### Finding the biaxial strain in the (0001) plane that gives MgSiN2 (R3m) a target minimum optical phonon frequency

At which biaxial strain in the (0001) plane does the minimum optical phonon frequency of MgSiN2 (R3m) reach 195.3 cm⁻¹, within 0.9 cm⁻¹? Calculations with SevenNet-0 in SevenNet answer this. Calculations are available only at the following settings: -1.5, 0, +1.5 and +3 %.

We start at 0 % and obtain 203.6 cm⁻¹. The value is above the target, but the direction is not yet known, so we try +3 %. This gives 213.2 cm⁻¹.

A straight line through the last two runs reaches the target at about −2.6 %. The nearest available setting is −1.5 %, which gives 195.5 cm⁻¹. Here the result meets the tolerance, and the search ends.